For Si2GeN4 (I-42d), the share of Si replaced by Sn was sought at which the formation energy equalled −0.23 eV/atom to within 0.05 eV/atom. All runs used SevenNet-l3i5 in SevenNet 0.13.0. The available runs covered 0, 25, 50, 75 and 100 %, and nothing in between or beyond.

The first run, at 100 %, gave 0.20 eV/atom.
Since the first run was already at the limit of the range and gave too high a value, the remaining settings all lay in one direction. 75 % was selected next. Result: 0.01 eV/atom.
A linear estimate from the last two results put the target at about 43 %. The run was made at 50 %, the closest setting, and gave −0.24 eV/atom.
That value lay within the tolerance, and the search was closed.